We looked among 9 crystals that contain hydrogen for one whose effective hole mass came to 0.36 mₑ, within 0.01 mₑ, calculating one candidate after another with GLLB-SC in GPAW. The calculations started from structures that had already been relaxed with r2SCAN.

Below are the candidates together with their minimum direct gap, as found in earlier calculations.

```
candidate  structure  minimum direct gap (eV)
CsPbHCO3       P-6m2                     2.97
BaSbH            R3m                     1.81
MgHCl       P6_3/mmc                     6.69
SrSbH            R3m                     2.23
BaAsH            R3m                     2.24
SrAsH            R3m                     2.77
SrPH             R3m                     3.01
PbHCl         P4/nmm                     3.71
BaPH             R3m                     2.46
```

Previous calculations on crystals that contain hydrogen had shown a tendency for the effective hole mass to be larger when the minimum direct gap was larger. That tendency guided which candidate came next.

The search began with PbHCl, which gave 0.48 mₑ.

With the result too high, the next pick was SrPH, whose minimum direct gap was smaller at 3.01 eV. It gave 0.42 mₑ.

According to a linear estimate, the target corresponded to a minimum direct gap of about 2.31 eV. The best match left was BaAsH, at 2.24 eV, giving 0.36 mₑ.

That was close enough to 0.36 mₑ, so this crystal was the one the search had been looking for. It took three runs.